Which of 13 crystals that contain magnesium attains an elastic constant C33 of 102 GPa, within a tolerance of 10 GPa? Candidates are calculated in turn, at the SevenNet-l3i5 level in SevenNet.

The table below lists the volume per atom of each candidate, taken from calculations carried out previously.

| candidate | structure | volume per atom (Å³) |
|---|---|---|
| MgCd2Hg3S6 | P3m1 | 26.146 |
| Mg2GeSnO6 | R3 | 10.736 |
| Mg3Ag2P2Te | P4/mmm | 19.985 |
| Mg8ZnCdO10 | R-3m | 10.074 |
| MgHg2SeS2 | P3m1 | 26.998 |
| MgCd5Se3S3 | P3m1 | 27.538 |
| MgScHC | P4/mmm | 11.504 |
| La2MgSiO6 | P4/mmm | 11.321 |
| Ca6MgTl | R-3m | 34.635 |
| MgAlSi | P4/nmm | 18.165 |
| MgRuO3 | R-3 | 10.819 |
| Mg2SnPBr3 | P4/mmm | 25.659 |
| MgZn2HgTe4 | I-42m | 32.529 |

In earlier results for crystals that contain magnesium, the volumes per atom and elastic constants C33 have mostly moved in opposite directions, a larger volume per atom usually meaning a lower elastic constant C33. The selection follows this pattern.

Starting with Mg8ZnCdO10, one obtains an elastic constant C33 of 292 GPa.

This is too high, so a crystal with a larger volume per atom is taken next: MgHg2SeS2, whose volume per atom is 26.998 Å³. It gives 73 GPa.

The two most recent results, taken as lying on a straight line, indicate a volume per atom of approximately 24.757 Å³. Mg2SnPBr3, with 25.659 Å³, is closest to this and yields 106 GPa.

This is the crystal that was sought, and the search ends after three runs.